At which pressure does the mean nearest-neighbour distance of Al2Ga2SbAs3 (Fmm2) reach 2.443 Å, within 0.002 Å? We answered this with calculations using GFN1-xTB in tblite 0.8.0. The available runs are restricted to 0, 1, 2, 3 and 4 GPa, and intermediate settings were not computed.

At 0 GPa, the starting point, the result is 2.455 Å. Given that pressure usually brings the atoms closer together, a value that is too high points toward 1 GPa, and the run there gave 2.442 Å. The target, 2.443 Å, is thus reached within the tolerance after two runs, and the search ends. An interpolation between the runs puts the point of exactly 2.443 Å near 0.92 GPa.